**Finding the strain along [111] under uniaxial stress that sets the volume per atom of Co3InN (Pm-3m)**

We wish to know the strain along [111] under uniaxial stress at which the volume per atom of Co3InN (Pm-3m) comes to 11.741 Å³, give or take 0.010 Å³. Calculations with RPBE, carried out in VASP 6.6.1, will settle the question. It should be borne in mind that the computations are limited to -2, -1, 0, +1 and +2 %.

A first calculation at 0 % yields 11.697 Å³.

Our value is too low at this stage. Since stretching a crystal usually gives it more volume, the next setting to try is +1 %, and it gives 11.746 Å³.

The value is now close enough to 11.741 Å³, and no further runs are needed.

By interpolation between the runs made, the value would equal 11.741 Å³ at roughly +0.90 %.